Calculations with PBEsol in VASP 6.6.1 are carried out at several values of the biaxial strain in the (001) plane until the volume per atom of GaInO3 (Cm) lies within 0.030 Å³ of 12.243 Å³. Only the settings 0, +1.2, +2.4 and +3.6 % may be used for the runs.

The initial run is made at +3.6 % and gives 12.666 Å³.

Given that stretching a crystal usually gives it more volume, a value that is too high points towards +1.2 %. The run at that setting gives 12.254 Å³. That result lies within the tolerance, and the search is complete.